Choice of thickness of a film with (10-10) faces for a target ionisation energy of LiBr (wurtzite)

For LiBr (wurtzite), the thickness of a film with (10-10) faces giving an ionisation energy of 7.471 eV (within 0.004 eV) is determined by LDA calculations in PySCF. All structures had been relaxed with PBEsol before these calculations. The available settings are limited to 3.6, 7.2, 10.7 and 14.3 Å.

At 10.7 Å, the first run yields 7.480 eV. Too high, and the direction is not yet known. A probe at 14.3 Å gives 7.471 eV. The result is within tolerance, which ends the search after two runs.